We had 12 crystals that contain arsenic and wanted one with an effective electron mass of 0.305 mₑ, give or take 0.030 mₑ. Each candidate took its own r2SCAN calculation in GPAW 26.7.0, one after the other.

The table below gave the band gap for every candidate, taken from earlier calculations.

| candidate | structure | band gap (eV) |
|---|---|---|
| In8AsP7 | Cm | 0.88 |
| Ag6AsPO6 | R3 | 1.67 |
| Al2GaSb2As | Imm2 | 0.84 |
| Ca4As2O | I4/mmm | 1.60 |
| AlGa4As5 | Cm | 1.26 |
| AlGaIn2Sb2As2 | P-4m2 | 0.37 |
| Al5SbAs5P | Cm | 0.37 |
| AlGa2SbAs2 | I-4m2 | 0.75 |
| ScAlAs2 | P-4m2 | 1.26 |
| B3AsP2 | I-4m2 | 1.25 |
| Ca2AsI | P3m1 | 2.28 |
| CdSiAs2 | I-42d | 1.07 |

For crystals that contain arsenic, earlier results suggested that when the band gap was larger, the effective electron mass was mostly larger too. That steered the choice.

Our first calculation was for ScAlAs2 and gave an effective electron mass of 0.485 mₑ. Since the result was above the target, we moved to a smaller band gap and took In8AsP7 (0.88 eV), which gave 0.064 mₑ. A straight line through the last two results put the target at a band gap of about 1.10 eV. Of the crystals left, CdSiAs2 came nearest, with 1.07 eV, and it gave 0.076 mₑ. With the result below the target, we chose B3AsP2, which had a larger band gap at 1.25 eV, and got 0.319 mₑ. So this was the crystal we had been looking for.